Which of 11 sheets that contain molybdenum has an energy above the bulk of 0.398 J/m², within 0.006 J/m²? The energy above the bulk is calculated with PET-OMat-S+D3(BJ) in UPET 0.3.1, one candidate at a time. For each candidate, the mean nearest-neighbour distance is known from earlier calculations. The table shows these values.

\begin{tabular}{lrr}
\hline
candidate & form & mean nearest-neighbour distance (Å) \\
\hline
CrMoSO5 & single layer & 1.717 \\
MoS2 & 2 layers & 2.398 \\
W2MoSeS5 & single layer & 2.418 \\
Mo2SeS3 & 3 layers & 2.419 \\
WMo2Se3S3 & 2 layers & 2.441 \\
WMoSeS3 & 2 layers & 2.422 \\
W2Mo2Te3S5 & 2 layers & 2.477 \\
WMoTe2S2 & single layer & 2.507 \\
MoTeSe & 5 layers & 2.595 \\
WMoO4 & single layer & 2.050 \\
WMoS4 & single layer & 2.404 \\
\hline
\end{tabular}

The choice is guided by earlier results. For sheets that contain molybdenum, a larger mean nearest-neighbour distance mostly means a higher energy above the bulk. We start with CrMoSO5, which gives 0.257 J/m². This is too low. The next candidate should have a larger mean nearest-neighbour distance. WMoO4, at 2.050 Å, gives 0.400 J/m². The result matches the target within the tolerance. The search ends with this crystal after two runs.